Target: a transverse speed of sound of 2.47 km/s ± 0.09 km/s, among 14 crystals that contain indium. Each transverse speed of sound is calculated individually with PET-OMat-S+D3(BJ) in UPET 0.3.1.

The mean nearest-neighbour distance of each candidate is known from earlier calculations:

| candidate | structure | mean nearest-neighbour distance (Å) |
|---|---|---|
| In4SbAsP2 | Amm2 | 2.61 |
| Al3In3Sb2As3P | P31m | 2.51 |
| In4Sb2AsP | P-42m | 2.66 |
| Sc3GaIn2N6 | C2 | 2.21 |
| Ga3InAs4 | P-4m2 | 2.49 |
| NaIn2AgSe4 | I-4 | 2.63 |
| Al2Ga5InSb8 | Cm | 2.67 |
| In2AgAsTe2 | I-4m2 | 2.71 |
| YScIn2N4 | P4mm | 2.26 |
| ScAl4Ga2InP8 | Pm | 2.38 |
| LaInSe3 | Pnma | 2.76 |
| YAlIn2N4 | Ama2 | 2.01 |
| Ga5InP6 | P3m1 | 2.38 |
| Y3Al3InSbN8 | Pm | 1.98 |

The choice of candidate follows a trend seen in earlier results for crystals that contain indium: a larger mean nearest-neighbour distance mostly comes with a lower transverse speed of sound. We start with YAlIn2N4. Its transverse speed of sound comes out as 2.97 km/s. Since the value is too high, we choose Sc3GaIn2N6, whose mean nearest-neighbour distance is larger at 2.21 Å. The result is 4.23 km/s. Sc3GaIn2N6 goes against the rule of thumb: its result is further from the target, so other factors besides the mean nearest-neighbour distance matter. Since the value is too high, we choose In2AgAsTe2, whose mean nearest-neighbour distance is larger at 2.71 Å. The result is 1.64 km/s. From a linear estimate, the target lies at a mean nearest-neighbour distance of about 2.55 Å. Among the candidates left, Al3In3Sb2As3P is closest with 2.51 Å, giving 2.42 km/s. It is the crystal that was looked for, found after four runs.